Searching crystals of space group Cm that contain nitrogen for a wanted density

The task is to find which of 10 crystals of space group Cm that contain nitrogen has a density of 5.74 g/cm³, within 0.09 g/cm³. For this, the density of one candidate after another is calculated with SevenNet-0, using SevenNet. The following table lists the mean atomic mass of each candidate, which is already known.

\begin{tabular}{lr}
\hline
candidate & mean atomic mass (u) \\
\hline
YScGa2N4 & 41.2 \\
YScIn2N4 & 52.4 \\
Ge4SN4O & 39.5 \\
MgMnGe2N4 & 35.1 \\
CuAg2SeC3S2N3 & 41.7 \\
AlGa4P2N3 & 41.0 \\
YScAl2N4 & 30.5 \\
YScB2N4 & 26.4 \\
Ga7As2P3N2 & 54.2 \\
AlIn5As3N3 & 72.3 \\
\hline
\end{tabular}

The choice of candidates can be guided by earlier results for crystals of space group Cm that contain nitrogen. In those, the density was mostly higher when the mean atomic mass was higher.

The first candidate is MgMnGe2N4, for which a density of 4.30 g/cm³ is obtained. The value is too low. The next candidate is therefore Ga7As2P3N2, whose mean atomic mass of 54.2 u is higher, and 4.77 g/cm³ is found for it. The result lies below the target. For this reason AlIn5As3N3 is taken next, as its mean atomic mass is higher (72.3 u). A value of 5.79 g/cm³ is obtained. This result lies within the tolerance, and the search among the crystals is stopped here after three runs.